Which of 8 crystals of space group I-4 comes to a band gap of 3.363 eV, give or take 0.100 eV? To find out, vdW-DF3-opt2 calculations in Quantum ESPRESSO are run for one candidate at a time.

The table below lists the mean nearest-neighbour distance for each candidate, taken from earlier calculations.

| candidate | mean nearest-neighbour distance (Å) |
|---|---|
| Cd4TeSeS2 | 2.60 |
| ZrSi5N8 | 1.77 |
| MgZnGaAgS4 | 2.35 |
| HfSi5N8 | 1.76 |
| Si5GeN8 | 1.76 |
| GaInCdSiAs4 | 2.47 |
| MgCu2SnS4 | 2.34 |
| Mg2SiGeAs4 | 2.45 |

Within crystals of space group I-4, previous results suggest that a larger mean nearest-neighbour distance usually comes with a smaller band gap, so the mean nearest-neighbour distance serves as a guide.

The first candidate is GaInCdSiAs4, with a calculated band gap of 0.000 eV. As the result is too low, the search moves to a smaller mean nearest-neighbour distance and takes HfSi5N8 (1.76 Å), which comes out at 3.392 eV. The value is close enough to the target of 3.363 eV, so the search ends with this crystal.